This section determines the pressure required for TiGeO4 (Cmmm) to reach a lattice parameter b of 6.4158 Å within 0.0060 Å. All runs were performed in VASP at the PBEsol level. Of all conceivable settings, runs are possible only at 0, 2.5, 5 and 7.5 GPa.

At 0 GPa, the first calculation yielded 6.4286 Å.
It is known that pressure usually shortens the lattice parameters. Because the current value is too high, 2.5 GPa was chosen next, and it yielded 6.4011 Å.
It was found that 6.4158 Å falls between the results for 0 GPa and 2.5 GPa, which are neighbouring settings, while neither result is within the tolerance. The search was therefore ended without a match. 0 GPa is the closest, at 6.4286 Å. A linear estimate places the target at about 1.2 GPa.